**Finding the pressure that gives HfSnSe4 (P-4m2) the wanted volume per atom**

The aim here is to find the pressure at which HfSnSe4 (P-4m2) has a volume per atom of 25.7 Å³, within 0.1 Å³. The calculations use PET-OMat-S in UPET 0.3.1. The available runs cover 0, 0.5, 1, 1.5 and 2 GPa, and nothing in between or beyond.

The first run, at 1.5 GPa, gives 25.0 Å³. The value so far is too low. Since pressure lowers the volume per atom, the next setting to try is 0.5 GPa, which gives 25.4 Å³. A linear estimate from the last two runs points to about -0.25 GPa. We use 0 GPa, the closest setting available, and get 25.7 Å³. That is within the tolerance, so the search stops here.